## Worked exercise: setting the minimum direct gap of SnSeS (P-3m1) through the biaxial strain in the (0001) plane

Using WC in FLEUR, we searched for the biaxial strain in the (0001) plane at which the minimum direct gap of SnSeS (P-3m1) equalled 0.95 eV within 0.02 eV. The calculations started from structures that had been relaxed with PBE+D3(BJ). Runs could be carried out only at 0, +0.5, +1 and +1.5 %, so the search was restricted to these settings.

A first run was made at 0 %. It gave 1.05 eV.

With the first run at the end of the available range and its result too high, every remaining candidate lay on one side. We took +0.5 % next and obtained 0.95 eV.

The result was close enough to 0.95 eV, within the tolerance, and the search stopped here.